The task was to identify, among 11 films that contain nitrogen, a crystal with an ionisation energy of 6.43 eV ± 0.06 eV. I calculated candidates one by one using PW91 in SIESTA 5.4.2. I took the structures from an earlier relaxation at the PBEsol level. I start from the band gap of the candidates, which earlier calculations have already determined. The values are listed below.

| candidate | crystal structure | film | band gap (eV) |
|---|---|---|---|
| Si4PN3O2(110) | – | 9 Å, P at the surface | 1.9 |
| CdGeN2(11-20) | P3m1 | 6.6 Å | 0.3 |
| Al5Ga2N7(110) | – | 11 Å, Ga at the surface | 2.5 |
| AlN(110) | – | 11 Å, Al at the surface | 2.6 |
| BN(10-10) | wurtzite | 8.8 Å | 3.8 |
| GaInN2(010) | Cm | 6.7 Å | 1.0 |
| Ge3N4(0001) | P6_3/m | 4.6 Å | 0.4 |
| B2PN(11-20) | R3m | 7.2 Å | 0.2 |
| Si2N2O(010) | Cmc2_1 | 5.5 Å | 2.7 |
| YSc4N5(110) | I4/mmm | 4.6 Å | 0.3 |
| TiSiN2O(010) | Cc | 5.8 Å | 1.9 |

Earlier results for films that contain nitrogen link the two properties: a larger band gap mostly means a higher ionisation energy. I pick the candidate accordingly.

My first calculation was for Si4PN3O2(110). It gave 5.70 eV. The result is below the target. Next came Si2N2O(010), with a larger band gap of 2.7 eV, which gave 6.40 eV. This crystal is the one I was looking for.